For SiGeO4 (Cmmm), we want to find the strain along [001] under uniaxial stress at which the transverse strain comes to -0.8 %, within 0.1 %. We answer this with calculations using PBEsol in VASP. Only the following settings are open to us for calculations: -2.4, -1.2, +1.2 and +2.4 %. Any answer must come from one of these.

Our first calculation is at -2.4 %, and the result is 0.8 %. The value so far is too high. We know that a crystal that is stretched in one direction usually shrinks across it, so the next setting should lie on the side this points to. We try +1.2 %, which gives -0.4 %.

A straight line through the last two runs reaches the target at about +2.4 %. The nearest setting available is +2.4 %, and it gives -0.8 %. With -0.8 % at +2.4 %, we have met the target of -0.8 %. The search took three runs.

For reference, here are all the runs from this example, listed in the order they were made.

| strain (%) | transverse strain (%) |
|---|---|
| -2.4 | 0.8 |
| 1.2 | -0.4 |
| 2.4 | -0.8 |